Which of these 13 carbon-doped crystals reaches a maximum gap near the Fermi level of 3.017 eV (within 0.090 eV)? We check one candidate after another with PBEsol calculations in the unnamed plane-wave code. For each candidate, the distance to the site's neighbours is already known from earlier calculations:

```
candidate	crystal structure	defect	mean distance to neighbours (Å)
GaAlP2	Pmc2_1	C-doped, cell of 32 atoms	1.997
Al4Ga4As3P5	Cm	C-doped, cell of 32 atoms	2.026
InAlN2	Cm	C-doped, cell of 36 atoms	2.056
Zn3P2	P4_2/nmc	C-doped, cell of 40 atoms	2.111
Hg2SiGeP4	I-4	C-doped, cell of 40 atoms	2.074
Al2GaInN4	P-42m	C-doped, cell of 32 atoms	2.027
ScAlIn3N5	R3m	C-doped, cell of 30 atoms	2.141
YScInN3	I4mm	C-doped, cell of 30 atoms	2.349
Sc4InN5	C2/m	C-doped, cell of 30 atoms	2.272
MgZnSi2N4	Pc	C-doped, cell of 32 atoms	1.815
Si3N4	P6_3/m	C-doped, cell of 28 atoms	1.803
Sc2InN3	P-3m1	C-doped, cell of 24 atoms	2.278
Sc6InN7	C2/m	C-doped, cell of 28 atoms	2.261
```

Among carbon-doped crystals, a larger distance to the site's neighbours has mostly gone together with a smaller maximum gap near the Fermi level in earlier results, which helps guide the choice here.

The first candidate is C-doped Hg2SiGeP4, and its maximum gap near the Fermi level comes out as 0.681 eV. To bring the value up, we choose a crystal with a smaller distance to the site's neighbours, namely C-doped Si3N4 (1.803 Å). The result is 3.037 eV. This crystal meets the target of 3.017 eV within the tolerance, and the search ends.